Screening crystals of 5 elements for a given band gap

Among 8 crystals of 5 elements, we look for a band gap of 3.477 eV, within 0.200 eV. The band gap of each candidate is calculated in turn, with HSEsol in VASP. Keep in mind that the structures were not relaxed with the same method: the relaxation was done with PBE.

For every candidate we already know the mean atomic mass, as the following table shows.

| candidate | mean atomic mass (u) |
|---|---|
| ScAlGaBN4 (Aem2) | 26 |
| Ge2BiSbTe4Se (Cm) | 118 |
| CsScWMoO8 (P3m1) | 49 |
| YScAlInN4 (Cm) | 41 |
| Ba2SrHfTi2O9 (P3m1) | 52 |
| LaYScAlO6 (R3) | 40 |
| NaLiHfWO6 (R3) | 49 |
| ScGaSb2Te5Se (Pm) | 108 |

Earlier results for crystals of 5 elements suggest a trend: a higher mean atomic mass usually comes with a smaller band gap. The choice of candidates follows this trend.

1. Our first calculation is for CsScWMoO8, with a result of 5.300 eV.
2. The result is above the target, so the next candidate should have a higher mean atomic mass. We take ScGaSb2Te5Se, whose mean atomic mass is 108 u, and get 1.143 eV.
3. Too low. We therefore choose Ba2SrHfTi2O9, with a lower mean atomic mass of 52 u, and obtain 3.611 eV.

This crystal is the one we were looking for, since its result lies within the tolerance of the target.